To find the biaxial strain in the (010) plane that brings the mean nearest-neighbour distance of W2MoSi6 (C222) to 2.4878 Å (tolerance 0.0030 Å), we ran a series of PBEsol calculations in GPAW. Only the settings -3, -2, -1 and 0 % are accessible in the present set of runs.

The first run, at 0 %, gives 2.5579 Å. At this stage the result was too high. It is known that stretching a crystal usually moves its atoms apart, so -1 % was chosen next, giving 2.5344 Å. A straight line through the last two runs reaches the target at about -3.0 %. The nearest available setting, -3 %, gives 2.4885 Å. This lies within the tolerance, and the search for 2.4878 Å ended after three runs.